At what thickness of a hydrogen-capped film with (10-11) faces does the ionisation energy of Si (P6_3/mmc) reach 4.857 eV, within 0.030 eV? This is determined by calculations with LDA in GPAW 26.7.0. The crystal structures had been relaxed beforehand with a different method, HSE06. Calculations are possible at 4.4, 7.3, 10.3 and 13.2 Å and at no other settings.

Starting at 4.4 Å, the result is 5.199 eV. Since the first run was made at an extreme setting and returned a value that was too high, the search can continue in one direction only. The next run used 10.3 Å and gave 4.712 eV. Since the results at 4.4 Å and 10.3 Å bracket the target, 7.3 Å is taken next. The result is 4.867 eV. This is within the tolerance, and the search ends here.